### Determination of the pressure that yields a prescribed volume per atom in Mg3Cd3Sb4 (P-42m)

Calculations with PBEsol in VASP 6.6.1 are used to find the pressure for which Mg3Cd3Sb4 (P-42m) attains a volume per atom of 26.28 Å³, to within 0.20 Å³. The settings considered here are restricted to 0, 1.5, 3 and 6 GPa.

The search is begun at 0 GPa, where 29.42 Å³ is found. It is known that pressure lowers the volume per atom. With the current value too high, the calculation was therefore repeated at 1.5 GPa, which yielded 28.43 Å³.

A linear estimate from the last two runs places the target near 4.8 GPa. The closest setting available is 6 GPa, and it yields 26.29 Å³. The target is thus reached within the tolerance, and the search was completed after three runs.

The following table gathers every run reported here, in order of execution.

\begin{tabular}{lr}
\hline
pressure (GPa) & volume per atom (Å³) \\
\hline
0 & 29.42 \\
1.5 & 28.43 \\
6 & 26.29 \\
\hline
\end{tabular}